# Searching among crystals that contain sulfur for a chosen mean nearest-neighbour distance

Among 14 crystals that contain sulfur, a crystal with a mean nearest-neighbour distance of 2.98 Å is sought, with a tolerance of 0.03 Å. Each candidate is calculated in turn, using r2SCAN in the unnamed plane-wave code. For all candidates, the mean atomic mass is known in advance. It is listed in the following table.

| candidate | structure | mean atomic mass (u) |
|---|---|---|
| ZnCu2PbS4 | I-4 | 65.99 |
| Zn4Cd8Te4Se3S5 | P1 | 86.18 |
| WSnS4 | Imma | 71.80 |
| CaCu2SnSe3S | Cm | 69.36 |
| Pb6TeSe3S2 | P2 | 139.32 |
| Ag2GeS3 | Cc | 64.09 |
| ZnHgS2 | P6_3mc | 82.52 |
| Sc2B2S5O | C2 | 28.78 |
| Na3S2O | P3 | 24.85 |
| Mg2ZnGeS4 | P4mm | 39.36 |
| FeRuS4 | P2/m | 47.53 |
| HfS | NiAs type | 105.28 |
| ZrSn3S8 | R-3m | 58.65 |
| BeSO4 | F-43m | 17.51 |

Earlier results for crystals that contain sulfur point to a relation between mean atomic mass and mean nearest-neighbour distance. A higher mean atomic mass mostly comes with a larger mean nearest-neighbour distance. The search is guided by this relation.

The first calculation is for CaCu2SnSe3S. It yields a mean nearest-neighbour distance of 2.43 Å.

A result that is too low calls for a higher mean atomic mass. The candidate HfS has 105.28 u. It yields 2.61 Å.

Being below the target, this calls for a candidate with a higher mean atomic mass. Pb6TeSe3S2, at 139.32 u, gives 2.97 Å.

The target was 2.98 Å, and this result lies within the tolerance. This crystal is therefore the one that was sought.